# Selecting from films with (11-20) faces on the basis of ionisation energy

Which of 14 films with (11-20) faces has an ionisation energy of 6.041 eV, within 0.100 eV? To answer this, the ionisation energy is calculated candidate by candidate at the r2SCAN+rVV10 level using the unnamed code. The candidates are listed below together with their band gap, as obtained in earlier calculations.

| candidate | crystal structure | film | band gap (eV) |
|---|---|---|---|
| LiNbO3(11-20) | R3c | 7.7 Å | 3.314 |
| Al3GaP2N2(11-20) | P3m1 | 3.5 Å | 3.031 |
| MgCN2(11-20) | P6_3/mmc | 4.9 Å | 3.181 |
| Lu2Tl5Bi3Te10(11-20) | – | 11 Å, Lu at the surface | 0.651 |
| Y2ScGaN4(11-20) | R3m | 8.2 Å | 0.983 |
| CdS(11-20) | wurtzite | 10.3 Å | 2.153 |
| ZnInAsTe(11-20) | R3m | 10.7 Å | 1.139 |
| SnPbSeS(11-20) | R3m | 6.4 Å | 0.412 |
| Si3Ge(11-20) | R3m | 3.9 Å, H-capped | 2.376 |
| InCuO2(11-20) | P6_3/mmc | 5.0 Å | 0.467 |
| InGaZnO4(11-20) | R3m | 5.0 Å | 1.537 |
| Zn2AsBr(11-20) | R3m | 10.1 Å | 1.223 |
| Zn4TeSe2S(11-20) | P3m1 | 10.0 Å | 2.154 |
| SrCaCu2P2(11-20) | P-3m1 | 4.0 Å | 1.015 |

The choice of candidates is guided by the observation, from earlier results for films with (11-20) faces, that a larger band gap tends to coincide with a higher ionisation energy.

For the first candidate, InCuO2(11-20), the calculated ionisation energy is 4.556 eV. As this falls short of the target, a crystal with a larger band gap is chosen next: InGaZnO4(11-20), with 1.537 eV, which gives 5.955 eV. This crystal thus satisfies the target, and the search ends after two runs in total.